CoSi2 (fluorite): biaxial strain in the (001) plane required for a given strain normal to the plane

For CoSi2 (fluorite), the biaxial strain in the (001) plane giving a strain normal to the plane of -1.3 %, to within 0.2 %, was sought through a series of calculations with PBEsol in VASP 6.6.1. At no setting other than -2, -1, +1 and +2 % was a run possible.

The run at +2 % came first and gave -2.2 %.

-1 % was tried next and gave 1.3 %. It had been chosen because the value was too low and because a crystal that is stretched in a plane usually gets thinner across it.

A linear estimate from the last two runs gave about +1.2 %, and the calculation was therefore made at +1 %, the nearest setting, yielding -1.2 %.

This met the tolerance, and the search stopped after three runs.